I sought the biaxial strain in the (0001) plane at which the volume per atom of TiNb3Al4Ru8 (R-3m) comes to 14.368 Å³ with a tolerance of 0.030 Å³, running PBEsol calculations in VASP at several settings. The available data are limited to the settings -1.2, 0, +1.2 and +2.4 %.

I started the search at 0 %, where the value comes out as 14.184 Å³. The value so far is too low. Since stretching a crystal usually gives it more volume, I move to +2.4 %, which gives 14.601 Å³. From the last two runs, a linear estimate puts the target at roughly +1.1 %. At +1.2 %, the nearest available setting, the result is 14.387 Å³. The result falls within the tolerance, and three runs were enough to reach it.